Question: which of 12 films with (100) faces that contain germanium has an ionisation energy of 4.547 eV, within 0.100 eV? The ionisation energy is calculated for one candidate at a time with r2SCAN in the unnamed plane-wave code.

Candidates and their band gap from prior calculations:

| candidate | crystal structure | film | band gap (eV) |
|---|---|---|---|
| Zn2GeSnAs4(100) | I-4 | 5.7 Å | 0.240 |
| LiGeBO4(100) | I-4 | 9.0 Å | 4.122 |
| HfGeO4(100) | Cmmm | 9.9 Å | 1.228 |
| Si2GeSnC2(100) | I-4m2 | 3.5 Å | 0.479 |
| ZrGeTe(100) | P4/nmm | 7.7 Å | 0.225 |
| ZrGeO4(100) | C2/m | 5.6 Å | 4.202 |
| SiGe2Sn(100) | Pmn2_1 | 4.1 Å, H-capped | 2.174 |
| Si3Ge(100) | C2 | 6.7 Å, H-capped | 0.908 |
| SiGeO4(100) | Cmmm | 9.2 Å | 3.416 |
| Si2Ge3C(100) | Imm2 | 3.6 Å | 1.010 |
| SiGeN2O(100) | P2_1 | 19.1 Å | 3.657 |
| Cu2GeSe2S(100) | Cmc2_1 | 5.8 Å | 0.918 |

Earlier results for films with (100) faces that contain germanium show that a larger band gap mostly goes with a higher ionisation energy. This guides the choice of the next candidate.

1. First run on ZrGeO4(100): 6.759 eV.
2. The result is too high. The next candidate is SiGe2Sn(100), with a smaller band gap of 2.174 eV. It gives 5.089 eV.
3. The last two results, joined by a straight line, place the target near a band gap of 1.516 eV. Of the remaining candidates, HfGeO4(100) (1.228 eV) is closest. Result 7.965 eV.
4. Against the rule of thumb, HfGeO4(100) lands further from the target. The band gap alone does not decide the result. A smaller band gap should lower the result. Candidate ZrGeTe(100) (0.225 eV) gives 4.600 eV.

That matches the target within tolerance. The search ends with this crystal.